For Mn (Fmmm), we vary the pressure until the volume per atom matches 10.779 Å³ within 0.060 Å³. All runs use PET-OMat-S in UPET 0.3.1. The available settings are limited to 0, 5, 10, 15 and 20 GPa.

A first run at 0 GPa gives a value of 11.310 Å³.

We know that pressure lowers the volume per atom. As the present value is too high, the search continues with 5 GPa and obtains 10.794 Å³. The search therefore ends after two runs, since the result falls within the tolerance.